To find the strain along [001] under uniaxial stress for which the density of FeCoNi (P2/m) is 8.514 g/cm³ (within 0.007 g/cm³), I ran a series of MACE-MPA-0 calculations in MACE. Only -1.6, -0.8, 0, +0.8 and +1.6 % can be used as settings.

Starting at +1.6 %, I obtain 8.384 g/cm³. I found the value to be too low. As stretching a crystal usually lowers its density, the next setting to try was +0.8 %, and it gave 8.421 g/cm³.

Since the last step did not go far enough, I moved on to −0.8 % and obtained 8.493 g/cm³. A straight line through the last two runs reaches the target at about −1.27 %. The nearest available setting is −1.6 %, which gives 8.527 g/cm³. The search ends without a setting inside the tolerance. Settings −1.6 % and −0.8 % are neighbours and bracket the target of 8.514 g/cm³, yet both miss it. I report −1.6 % as the closest, giving 8.527 g/cm³, and a linear interpolation between −1.6 % and −0.8 % places the target at roughly −1.29 %.